# Which pressure brings CaSe (rock salt) to the wanted Young's modulus

The question was at which pressure the Young's modulus of CaSe (rock salt) reaches 107.61 GPa, within 1.00 GPa. I answered it with PBEsol calculations in Quantum ESPRESSO. Only 0, 1.5, 3 and 6 GPa are available as settings for these runs.

At 0 GPa, the first result was 86.02 GPa. Because the starting run was at the edge of the settings and fell short, the candidates narrowed to one side. Running 3 GPa gave 97.33 GPa. Drawing a straight line through the last two results puts the target near 5.7 GPa, so I went to the closest setting, 6 GPa, and got 107.79 GPa. With that, the target of 107.61 GPa is met within the tolerance, and the search is done.